Among 13 crystals with the rock-salt structure, one with a density of 4.198 g/cm³, within 0.300 g/cm³, is to be found. Candidates are calculated one by one with PBE in VASP 6.6.1.

To guide the search, we use the mean atomic mass of each candidate, which is already available:

| candidate | mean atomic mass (u) |
|---|---|
| CrBr | 66 |
| BaCu | 100 |
| CO | 14 |
| TaAl | 104 |
| RbTl | 145 |
| AlPt | 111 |
| PbSe | 143 |
| InAs | 95 |
| SnS | 75 |
| PtBr | 137 |
| AlGa | 48 |
| NbI | 110 |
| BiTe | 168 |

Earlier calculations on crystals with the rock-salt structure show that the density mostly increases with the mean atomic mass. This rule, which we apply only to crystals with the rock-salt structure, guides the choice.

For the first candidate, NbI, we obtain a density of 7.646 g/cm³. Too high. We therefore choose AlGa, whose mean atomic mass is lower (48 u), and find 4.130 g/cm³. This crystal meets the requirement, and we stop here after two runs.